## Density of Hf (hcp) as a function of pressure

We search for the pressure that brings the density of Hf (hcp) to 13.844 g/cm³ within 0.030 g/cm³, using PBEsol in GPAW. The available runs cover 0, 1.5, 3 and 4.5 GPa and no settings in between.

The search begins at 0 GPa, which gives 13.663 g/cm³. The current result is too low, and pressure raises the density. The search therefore tries 1.5 GPa next and obtains 13.838 g/cm³. That meets the target of 13.844 g/cm³ within the tolerance, and the search stops.